At which biaxial strain in the (100) plane does the in-plane stress of Ba2CrCuF8 (Fmmm) come to 0.64 GPa? We accept results within 0.10 GPa. The calculations use PBE in VASP. Only the following settings are possible for the runs: -1.5, -0.75, +0.75 and +1.5 %.

We start at -1.5 %. The result is -1.40 GPa. It is known that more stretching needs more tensile stress. The current value is too low, so the next setting was +0.75 %. This run gave 0.67 GPa.

So the target of 0.64 GPa is met within the tolerance. It took two runs. An interpolation between the runs puts the exact value of 0.64 GPa at about +0.717 %.